### Finding the strain along [010] under uniaxial stress that gives MgCu2SiSe2S2 (Fmm2) the wanted minimum direct gap

At which strain along [010] under uniaxial stress does MgCu2SiSe2S2 (Fmm2) have a minimum direct gap of 1.03 eV? We accept a deviation of 0.01 eV. The calculations use LDA in CP2K. You can run the calculation at 0, +1, +2 and +3 %, but at no other setting.

The search starts at 0 %, with a result of 1.15 eV.

The first run used the setting at one end of the range, and its value is too high. Only settings on one side are left. The next run uses +1 %. It gives 1.14 eV.

We keep going in the same direction. At +3 % we get 1.03 eV.

The result is within the tolerance. The search is done.